The question was which of 11 crystals that contain barium reaches a minimum direct gap of 2.069 eV within 0.100 eV, and we answered it by calculating one candidate at a time with WC in PySCF. We took structures that had already been relaxed with PBEsol. We already had the mean atomic mass of each candidate, listed here.

```
candidate          structure  mean atomic mass (u)
BaTeO3                P2_1/m                 62.59
BaTe3                P-42_1m                130.03
BaZrO3      cubic perovskite                 55.31
BaSrTi2O6               Amm2                 41.67
BaSeO3                P2_1/m                 52.86
BaSO3                 P2_1/m                 43.48
BaTiO3                  P4mm                 46.64
BaCaLi2As2             P-3m1                 56.86
BaO2                  I4/mmm                 56.44
BaSe3                P-42_1m                 93.56
BaS3                 P-42_1m                 58.38
```

The choice is guided by earlier results for crystals that contain barium, in which a higher mean atomic mass mostly came with a smaller minimum direct gap.

We started with BaCaLi2As2, which gives 0.845 eV. As this falls short of the target, we moved to BaSrTi2O6, a crystal with a lower mean atomic mass (41.67 u), which gives 2.273 eV. The last two results, taken on a straight line, call for a mean atomic mass near 43.84 u, and the best match remaining, BaSO3 with 43.48 u, gives 4.245 eV. The result for BaSO3 moved away from the target, against the rule of thumb, so the mean atomic mass is clearly not all that counts. We continued the search nonetheless. Since the result is too high, we chose BaO2, whose mean atomic mass is higher at 56.44 u, and obtained 2.004 eV. BaO2 gives 2.004 eV, which meets the target of 2.069 eV after four runs.